### A search among crystals of three elements for a given maximum zone-centre phonon frequency without LO shift

Which of 12 crystals of three elements has a maximum zone-centre phonon frequency without LO shift of 530.23 cm⁻¹, within 20.00 cm⁻¹? The maximum zone-centre phonon frequency without LO shift is calculated with LDA in VASP, one candidate at a time.

Previously calculated values of mean nearest-neighbour distance are as follows.

| candidate | mean nearest-neighbour distance (Å) |
|---|---|
| La2SO2 (P-3m1) | 2.504 |
| PtMoSi (half-Heusler) | 2.530 |
| MgCdTe2 (P4/mmm) | 2.954 |
| Ca5ZnO6 (P-3m1) | 2.305 |
| ScBN2 (R-3m) | 1.956 |
| Al4CuMo (I4/mmm) | 2.557 |
| MgZnO2 (P3m1) | 1.951 |
| Ca2PI (R-3m) | 2.912 |
| TiTaW2 (Cmm2) | 2.701 |
| MgZnO2 (R3m) | 1.950 |
| Co2NiGe2 (P3m1) | 2.307 |
| HfRhBi (half-Heusler) | 2.728 |

Earlier results for crystals of three elements show that a larger mean nearest-neighbour distance mostly comes with a lower maximum zone-centre phonon frequency without LO shift. This trend guides the choice of candidates. For Ca2PI, the first candidate, the maximum zone-centre phonon frequency without LO shift comes out as 263.60 cm⁻¹. Since the value falls short of the target, a crystal with a smaller mean nearest-neighbour distance is chosen next. This is Co2NiGe2, at 2.307 Å, which gives 362.07 cm⁻¹. The result is too low. The next candidate, ScBN2, has a smaller mean nearest-neighbour distance (1.956 Å) and gives 748.89 cm⁻¹. This is above the target, so the next candidate has a larger mean nearest-neighbour distance: Ca5ZnO6, with a mean nearest-neighbour distance of 2.305 Å. It gives 571.11 cm⁻¹. The search ends without a match. From the results so far and the rule that guided the search, the wanted crystal should have a mean nearest-neighbour distance between 2.305 Å and 2.307 Å, but none of the untried candidates lies in that interval. The closest result was that of Ca5ZnO6, at 571.11 cm⁻¹.